MgO (rock salt): finding the right biaxial strain in the (111) plane for a target minimum direct gap

What biaxial strain in the (111) plane puts the minimum direct gap of MgO (rock salt) at 6.264 eV? Within 0.030 eV is good enough. We try settings one by one with HSE06@PBE in GPAW. Structures first, then these numbers. The structures were relaxed with PBEsol. We can't pick any setting we like. We can run at -1, 0, +1 and +2 %, and only there.

At 0 %, the result is 6.517 eV. That's our starting point.

That's too high. One run doesn't tell us which way to go. So we try -1 % next. It gives 6.659 eV.

Put a straight line through those two points. The target sits at roughly +1.8 %. We run +2 %, the nearest setting, and get 6.046 eV.

A linear estimate from the last two runs says about +0.9 %. Closest available is +1 %. It gives 6.279 eV.

That is within the tolerance. We stop here.